For Ti2AlN (P6_3/mmc) we seek the biaxial strain in the (0001) plane that brings its mean nearest-neighbour distance to 2.2607 Å, allowing a tolerance of 0.0008 Å. The calculations are run with PBE in VASP 6.6.1. We are restricted to the settings -2.4, -1.6, -0.8 and 0 %, since runs are possible at these and at no others.

At 0 % the calculation gives 2.2720 Å. It is known that stretching a crystal usually moves its atoms apart. With the present result too high, that points us towards -1.6 %, and the calculation there gives 2.2612 Å. That result is close enough to the target of 2.2607 Å, and the search ends after two runs.